### Selecting from crystals that contain hafnium by effective electron mass

This search looks through 13 crystals that contain hafnium for an effective electron mass of 0.68 mₑ, within 0.03 mₑ. I ran PW91 calculations in SIESTA for one candidate after another. The crystal structures were relaxed beforehand with PBE. The table below gives the band gap of each candidate, taken from earlier calculations.

| candidate | structure | band gap (eV) |
|---|---|---|
| Sr2HfSnO6 | P4/m | 3.052 |
| HfAl2PbO6 | Imm2 | 3.036 |
| Zr2HfGe3O9 | P-3m1 | 1.896 |
| HfGeO4 | Cmmm | 1.276 |
| Ca3Zr2HfO9 | P-3m1 | 3.320 |
| CaHfAl2O6 | Imm2 | 4.147 |
| Ba3Zr2HfO9 | P-3m1 | 3.184 |
| HfSiO4 | F-43m | 5.116 |
| ZrHfSiGeO8 | I-4 | 4.091 |
| BaSrHfPbO6 | F-43m | 2.008 |
| HfGeO4 | P-4m2 | 0.872 |
| Zr2HfSiO8 | Amm2 | 3.471 |
| Y4Zr3HfO14 | R-3m | 2.942 |

Earlier results for crystals that contain hafnium show that those with a larger band gap mostly have a larger effective electron mass. I use this to guide the choice. My first calculation was for Ba3Zr2HfO9. It gave 0.49 mₑ. To bring the value up, I picked ZrHfSiGeO8, with a larger band gap (4.091 eV), and got 1.46 mₑ. From a straight line through the last two results, the target lies at a band gap of about 3.362 eV. The run for Ca3Zr2HfO9, the nearest remaining candidate at 3.320 eV, gave 0.59 mₑ. The two latest results, joined by a straight line, point to a band gap of roughly 3.400 eV. I chose Zr2HfSiO8, whose band gap of 3.471 eV is closest, and got 0.79 mₑ. None of the candidates met the target of 0.68 mₑ. From the search rule and the results of four runs, I expect the wanted crystal to have a band gap between 3.320 eV and 3.471 eV. No untried candidate lies in that interval. My closest result is 0.59 mₑ, for Ca3Zr2HfO9.